Matching a wanted elastic constant C11 among crystals with the cubic perovskite structure

The task: find among 10 crystals with the cubic perovskite structure one whose elastic constant C11 is 59.97 GPa, within 0.80 GPa. I worked through the candidates one at a time with r2SCAN in GPAW 26.7.0.

The table below lists the formation energy for every candidate, taken from earlier calculations.

```
candidate  formation energy (eV/atom)
TlPbI3                          -0.75
CsGeI3                          -1.06
KPbCl3                          -1.64
CsSnBr3                         -1.48
CsSnI3                          -1.20
CsCdI3                          -1.28
CsSnCl3                         -1.63
BaTiS3                          -1.91
KPbBr3                          -1.47
RbPbI3                          -1.24
```

Earlier results offer a useful hint for crystals with the cubic perovskite structure. Those with a higher formation energy mostly have a lower elastic constant C11, so I chose with that in mind. I began with CsGeI3 and got 44.32 GPa. The value is too low, so the next candidate has a lower formation energy: CsSnI3, at -1.20 eV/atom, giving 42.05 GPa. That step with CsSnI3 took me further from the target, which shows that the formation energy is not everything. The search goes on. Since the value is too low, I chose KPbBr3, with a formation energy of -1.47 eV/atom, which is lower. The result is 50.73 GPa. The linear estimate from the last two results is a formation energy of about -1.76 eV/atom. KPbCl3, with -1.64 eV/atom, is nearest among those left and gives 59.67 GPa. So this is the crystal the search was meant to find.